Finding the pressure that gives AlB3N4 (Imm2) a set lattice parameter a

We sought the pressure at which the lattice parameter a of AlB3N4 (Imm2) reached 2.618 Å to within 0.001 Å, using PET-OMAD-S+D3(BJ) calculations in UPET. Runs were possible only at 0, 2, 4 and 8 GPa.

We started at 0 GPa, which gave 2.631 Å. Because pressure usually shortens the lattice parameters, and the value so far was too high, we moved to 2 GPa. It gave 2.625 Å. Following a straight line through the previous two runs to about 4.3 GPa, we ran at the nearest setting, 4 GPa, and obtained 2.618 Å. This was within the tolerance, and the search ended after three runs.